At which biaxial strain in the (0001) plane does the band gap of Al2InN3 (P3m1) reach 1.197 eV, within 0.003 eV? We answer this with calculations using PBE+rVV10L in VASP 6.6.1. A different method, PBEsol, was used earlier to relax the crystal structures. We can only run the calculations at the following settings: -3, -1.5, 0, +1.5 and +3 %. Values in between are not available.

The calculation at -1.5 % comes first and gives 1.083 eV. That is too low, and one run alone does not tell us which way to go, so we make a second run at -3 %. It gives 0.969 eV. If we draw a straight line through the last two results, it hits the target at about 0.0 %. We run the nearest available setting, 0 %, and get 1.156 eV. The last step went the right way but not far enough, so we go further, to +3 %. This gives 1.204 eV. The target is somewhere between the results at 0 % and +3 %. A run at +1.5 %, between them, gives 1.197 eV. That is close enough to the target of 1.197 eV, so the search stops here after five runs.